### Which of the crystals of four elements has the desired maximum zone-centre phonon frequency without LO shift?

Calculations with PET-OMat-S in UPET are used to identify which of 13 crystals of four elements reaches a maximum zone-centre phonon frequency without LO shift of 735.1 cm⁻¹, within 20.0 cm⁻¹. The candidates are treated one at a time.

The candidates are listed below together with their mean atomic mass, which is known beforehand.

```
candidate           mean atomic mass (u)
Nd2AlFeO6 (Fm-3m)                     47
Co4PtRuSi6 (I-42m)                    58
MnFe2Ni3Pd2 (Pmm2)                    69
Ti2TaAl2W3 (C2)                      110
Ta3CrMo2N6 (C2/m)                     73
TiTaSiGe (Pmm2)                       82
LiGe2BiP4 (I-4)                       61
AlIn2SbN2 (P3m1)                      68
Al4InAs4N (R3m)                       54
YScGa2N4 (Pm)                         41
Mg2Cd4Te3S3 (P3m1)                    81
MgW2P2O10 (P1)                        41
ZrHfTi2Mo8 (P3m1)                     94
```

The choice of candidates is guided by a trend seen in earlier results for crystals of four elements, in which a higher mean atomic mass is mostly accompanied by a lower maximum zone-centre phonon frequency without LO shift.

The search starts with MgW2P2O10, which gives 1082.3 cm⁻¹. Too high, then. Moving to a higher mean atomic mass leads to MnFe2Ni3Pd2 (69 u), for which the calculation returns 253.7 cm⁻¹. Linear estimation gives a mean atomic mass of about 53 u for the target. Among the candidates left, Al4InAs4N lies nearest at 54 u, and its result is 678.4 cm⁻¹. The target should lie near a mean atomic mass of 52 u, by a straight line through the last two results. Nd2AlFeO6 has 47 u, the nearest value left. The calculation gives 830.4 cm⁻¹. After four runs, the search closes without a match. Taken together with the rule that guided it, the results point to a crystal whose mean atomic mass lies between 47 u and 54 u, yet none of the remaining candidates falls in that range. The nearest result was that of Al4InAs4N, at 678.4 cm⁻¹.